Determination of the biaxial strain in the (001) plane at which In2SeS (Pmn2_1) attains a specified volume per atom

The volume per atom of In2SeS (Pmn2_1) is to be brought to 26.7 Å³, within 0.1 Å³, by adjusting the biaxial strain in the (001) plane. Each run is a MACE-MPA-0 calculation in MACE 0.3.16. Only the settings -1.6, -0.8, 0, +0.8 and +1.6 % may be used for the runs.

The first calculation, at 0 %, yields 27.0 Å³. The value so far is too high. Since stretching a crystal usually gives it more volume, the next setting is -0.8 %, which gives 26.7 Å³. This falls within the tolerance of the target, so the search ends.